**Search over number of layers for the band gap of In2SeS (R3m)**

The number of layers at which In2SeS (R3m) has a band gap of 1.299 eV (tolerance 0.050 eV) is determined from a series of r2SCAN+rVV10 calculations with VASP. Structures: relaxed with PBE+D3(BJ) prior to the calculations reported here. Calculations are available only at 1, 2, 3 and 4 layers.

The search begins at 4 layers with a result of 1.111 eV. The value from the first run, taken at the outermost setting, was too low. This left one side of the range open, and 2 layers was tried next, with the result 1.549 eV. With the target between the values at 2 layers and 4 layers, the next setting is 3 layers, giving 1.278 eV. This meets the target: at 3 layers, the value is 1.278 eV. The search took three runs.